The question considered is which of 12 crystals that contain aluminium reaches a Debye temperature of 365.25 K, with a tolerance of 20.00 K. The Debye temperature is computed candidate by candidate, with MACE-MPA-0 in MACE 0.3.16.

For reference, the volumes per atom of the candidates, taken from earlier calculations, are as follows.

| candidate | volume per atom (Å³) |
|---|---|
| Al5CoIr (Cm) | 14.2 |
| Al2CoPd6 (Cm) | 14.6 |
| TiAl6W (C2/m) | 14.9 |
| Al2Ga3InSb4As2 (C2) | 23.2 |
| AlGa5SbAs5 (P3m1) | 24.6 |
| ZnAlPd (half-Heusler) | 17.5 |
| AlIn6As7 (Cm) | 28.7 |
| Al2GaIn2As2P3 (Pm) | 24.1 |
| Y3AlO6 (R3) | 13.0 |
| TiAlCo4 (F-43m) | 12.1 |
| MgHfAl2O6 (P4/mmm) | 9.7 |
| ScAlGa2O6 (R-3) | 10.5 |

For crystals that contain aluminium, earlier results indicate that volume per atom and Debye temperature mostly move in opposite directions. Candidates with a larger volume per atom are therefore expected to have a lower Debye temperature.

The first calculation, for ZnAlPd, yields 175.71 K.

This result is too low. A crystal with a smaller volume per atom is therefore next. This is ScAlGa2O6, with a volume per atom of 10.5 Å³. It gives 654.02 K.

On a straight line through the last two points, the target corresponds to a volume per atom of approximately 14.7 Å³. The nearest remaining crystal, Al2CoPd6 (14.6 Å³), gives 300.75 K.

A straight line through the last two results puts the target at a volume per atom of about 13.9 Å³. Of the remaining candidates, Al5CoIr comes nearest (14.2 Å³) and gives 360.66 K.

This crystal is the one that was sought, and the search ends here.